For Nb2Ru9Mo (P4/mmm), I searched for the pressure that sets its volume per atom to 14.113 Å³, within 0.010 Å³, using r2SCAN in GPAW. I could only run the calculations at 0, 2, 4 and 6 GPa, so the answer has to come from those settings.

My first run, at 0 GPa, gives 14.389 Å³. So far the value was too high. It is well established that pressure lowers the volume per atom, so the next setting to try was 4 GPa, and it gave 14.200 Å³. A straight line through the last two runs reaches the target at about 5.8 GPa. The nearest setting available is 6 GPa, and it gives 14.110 Å³. That result lies within the tolerance, so three runs were all it took.

The following table collects each of the runs mentioned so far, from first to last.

| pressure (GPa) | volume per atom (Å³) |
|---|---|
| 0 | 14.389 |
| 4 | 14.200 |
| 6 | 14.110 |